**HfSi (NiAs type): finding the pressure for a given density**

Search for the pressure that brings the density of HfSi (NiAs type) to 8.849 g/cm³, within 0.020 g/cm³. The values are calculated with PBE in Quantum ESPRESSO. The calculations can be done at 0, 1.5, 3, 4.5 and 6 GPa and at no other setting.

Start at 0 GPa. Result: 8.511 g/cm³.

Because pressure raises the density and the current value is too low, the next setting to try is 1.5 GPa. This yields 8.626 g/cm³.

Draw a straight line through the last two results. It meets the target at roughly 4.4 GPa. Next run: 4.5 GPa, giving 8.844 g/cm³.

The result is close enough to the target 8.849 g/cm³. No further run is needed.

Below is every run from the text above, in the order of calculation.

<table>
<tr><th>pressure (GPa)</th><th>density (g/cm³)</th></tr>
<tr><td>0</td><td>8.511</td></tr>
<tr><td>1.5</td><td>8.626</td></tr>
<tr><td>4.5</td><td>8.844</td></tr>
</table>